### Finding the biaxial strain in the (010) plane that gives Si2N2O (Cmc2_1) a target band gap

At which biaxial strain in the (010) plane does the band gap of Si2N2O (Cmc2_1) come to 5.59 eV, within 0.03 eV? To answer this, PBE calculations are run in Quantum ESPRESSO at several settings. The calculations start from structures that were relaxed earlier with PBEsol. Calculations are possible at -3, -2, -1 and 0 %. Settings in between these values are not covered.

A first run is made at 0 %. It gives 5.07 eV. With the first run at the edge of the available settings already too low, the search can only continue in one direction. It proceeds to -1 %, where the result is 5.24 eV. A straight line through the last two runs reaches the target at about -3.1 %. The nearest available setting is -3 %, which gives 5.58 eV. The search is complete after three runs, because this value is within the tolerance.